**Target effective hole mass among crystals of space group P-3m1**

The search covers 8 crystals of space group P-3m1. Effective hole mass is calculated successively with revTPSS in VASP until a value within 0.030 mₑ of 0.184 mₑ is found.

Earlier calculations give the following band gap for each candidate.

```json
[
  {"candidate": "CaZn2P2", "band gap (eV)": 0.815},
  {"candidate": "Mg3SO2", "band gap (eV)": 0.504},
  {"candidate": "Mg2ZnO3", "band gap (eV)": 3.065},
  {"candidate": "CaZn2N2", "band gap (eV)": 0.645},
  {"candidate": "Bi2O3", "band gap (eV)": 1.022},
  {"candidate": "CaZn2As2", "band gap (eV)": 0.610},
  {"candidate": "LaAl2BiO6", "band gap (eV)": 2.176},
  {"candidate": "Mg3As2", "band gap (eV)": 0.999}
]
```

Among crystals of space group P-3m1, a larger band gap has mostly gone with a larger effective hole mass in earlier results, and the search uses this.

1. CaZn2N2 is calculated first. Result: 0.236 mₑ.
2. Since the value is above the target, CaZn2As2 is chosen for its smaller band gap (0.610 eV). Result: 0.159 mₑ.

The result matches 0.184 mₑ, so this crystal is the one sought. The search ends after two runs.